Which of 16 crystals that contain antimony has an estimated Vickers hardness of 5.56 GPa, within 0.10 GPa? The estimated Vickers hardness is calculated for one candidate at a time with PET-OMat-S in UPET 0.3.1. The candidates and their formation energy, as found in earlier calculations, are as follows.

| candidate | formation energy (eV/atom) |
|---|---|
| GaIn4Sb2As3 (Cm) | -0.1856 |
| AlGaIn2Sb4 (R3m) | -0.1093 |
| AlSb (wurtzite) | -0.1434 |
| Ga4SbAs3 (Pmm2) | -0.2673 |
| Al3GaSb2As2 (Amm2) | -0.2644 |
| GaIn5Sb5As (Cm) | -0.1160 |
| Al3Ga3Sb2As4 (Cm) | -0.3011 |
| Al4Ga3Sb5As2 (R3m) | -0.1743 |
| Ga3In2Sb4As (Cm) | -0.1489 |
| Ga2In2Sb3As (R3m) | -0.1468 |
| In6SbAs5 (Cm) | -0.2023 |
| Al2SbAs (P-4m2) | -0.2840 |
| In2SbAs (P-4m2) | -0.1577 |
| In3Sb2P (P3m1) | -0.1050 |
| Al2Ga2SbAs2P (P2) | -0.3311 |
| Al2B3Sb5 (R3m) | 0.3358 |

Among crystals that contain antimony, a higher formation energy has mostly gone with a lower estimated Vickers hardness in earlier results, and the search uses this as a guide.

The first candidate is GaIn5Sb5As, with an estimated Vickers hardness of 2.94 GPa. To bring the value up, a crystal with a lower formation energy is chosen: Al2Ga2SbAs2P, at -0.3311 eV/atom. It gives 5.62 GPa. This crystal is the one that was looked for, so the search ends after two runs.